**Effect of strain along [001] under uniaxial stress on the volume per atom of Mo4TeSe7 (Cm)**

Calculations with r2SCAN+D3(BJ), performed in VASP 6.6.1, are used to determine the strain along [001] under uniaxial stress at which Mo4TeSe7 (Cm) attains a volume per atom of 21.213 Å³, within 0.020 Å³. Calculations can be carried out only at the following settings: -1, 0, +1 and +2 %.

A first calculation at 0 % gives a value of 21.097 Å³. At this stage the result was too low. It is known that stretching a crystal usually gives it more volume. Accordingly, the search moved to +2 %, where the calculated value was 21.351 Å³. The straight line through the two most recent points crosses the target at about +0.9 %. A run at +1 %, the nearest available setting, gives 21.227 Å³. As this is within the tolerance of the target value, no further runs were made. The search required three runs.

The table below lists each run in the sequence in which it was performed.

| strain (%) | volume per atom (Å³) |
|---|---|
| 0 | 21.097 |
| 2 | 21.351 |
| 1 | 21.227 |